The aim is to find, among 13 crystals of space group Cm, a crystal with a band gap of 1.72 eV, allowing 0.09 eV. Calculations with AM05 in SIESTA are done for one candidate after another. Structural relaxation had been carried out beforehand with r2SCAN, and these structures were used without change. The following table gives the mean atomic mass, already available for all candidates.

```
candidate       mean atomic mass (u)
NbV3N5                            35
Al2Cd3SnO8                        46
Ti2SnPb3O9                        65
ZnCdHg4Te3Se3                    133
Sr2MgCd3Bi2Sb2                   120
Nb2V2N5                           40
Nb2AsP                            73
Mg2Zn3O5                          32
YSc4GaN6                          35
Ge2Sb2Te5                        114
Zn6Al3GaO12                       33
Mg3Al2SnO8                        27
AlGa2Sb3                          89
```

The choice of candidates is guided by earlier results for crystals of space group Cm, in which a higher mean atomic mass usually came with a smaller band gap.

1. Starting with Nb2AsP, we obtain a band gap of 0.00 eV.
2. This is too low, so a crystal with a lower mean atomic mass is chosen next: Mg3Al2SnO8, with a mean atomic mass of 27 u. It gives 2.92 eV.
3. From a linear estimate based on the last two results, the target should lie at a mean atomic mass near 46 u. The nearest remaining candidate, Al2Cd3SnO8 at 46 u, gives 0.86 eV.
4. A straight line through the last two results puts the target at a mean atomic mass of about 38 u. Among the remaining candidates, Nb2V2N5 comes nearest, at 40 u, and it gives 0.00 eV.
5. Against the guiding tendency, Nb2V2N5 ends up further from the target, a reminder that the mean atomic mass is not all that counts. We carry on. As the value is too low, the next candidate should have a lower mean atomic mass. For Mg2Zn3O5, with 32 u, the calculation gives 1.74 eV.

This crystal is therefore the one being looked for, and the search stops.